The task is to find, among 12 crystals of four elements, a crystal with a bulk modulus of 78.24 GPa, give or take 5.00 GPa. Calculations with MACE-MPA-0, carried out in MACE 0.3.16, are made for one candidate after another. Earlier calculations give the volume per atom of each candidate, and these values are listed in the table below.

| candidate | volume per atom (Å³) |
|---|---|
| ZrTi3NbN5 (I4mm) | 10.5 |
| Al6Sb3As2P (P31m) | 25.9 |
| CoNiSiGe (Pmn2_1) | 12.6 |
| LuYSi2O7 (C2/m) | 13.1 |
| SmGa2FeNi (I-4m2) | 17.3 |
| TaNbGa2O8 (I-42d) | 12.6 |
| Mg6Si2SO (C2/m) | 18.7 |
| BaLiCuO2 (Imma) | 16.4 |
| Ga5AsP2N2 (I-4m2) | 17.4 |
| Co2Pd2Si3Ge (Pm) | 13.5 |
| LiLaTi2O6 (P4/mmm) | 11.9 |
| La2InBiO6 (P-6m2) | 17.1 |

Among crystals of four elements, a larger volume per atom has mostly gone together with a lower bulk modulus in earlier results, and the search uses this to decide which candidate to try. The first candidate is La2InBiO6, and its bulk modulus comes out as 111.18 GPa. That result is too high, so a crystal with a larger volume per atom comes next: Mg6Si2SO, whose volume per atom is 18.7 Å³. It gives 61.13 GPa. A linear estimate from the last two results places the target at a volume per atom of roughly 18.2 Å³. Among those left, Ga5AsP2N2, with 17.4 Å³, is nearest, and its result is 76.89 GPa. This is within the tolerance around the target of 78.24 GPa, so the crystal sought has been found.